Strain normal to the plane of B6P (R-3m) as a function of biaxial strain in the (10-10) plane

We determine, with CHGNet 0.3.0 in the chgnet package, the biaxial strain in the (10-10) plane at which B6P (R-3m) attains a strain normal to the plane of −1.689 % to within 0.200 %. Calculations are available only at -2, -1, +1 and +2 %.

We begin at +1 % and obtain −0.746 %.

The current value is too high, and a crystal that is stretched in a plane usually gets thinner across it. The search therefore moves to +2 %, with −1.614 %.

This meets the target: +2 % gives −1.614 %, after two runs in total.